The task is to determine the biaxial strain in the (100) plane that brings the density of TiAl (P4/mmm) to 4.00 g/cm³ within 0.01 g/cm³. All runs use PBEsol in VASP 6.6.1. Runs are available only at the following settings: -2.4, -1.2, 0, +1.2 and +2.4 %.

Starting at 0 %, the calculation gives 3.94 g/cm³. The current value is too low. Since stretching a crystal usually lowers its density, the next run uses −1.2 %. It gives 4.00 g/cm³. The target of 4.00 g/cm³ is met within tolerance, and the search stops here.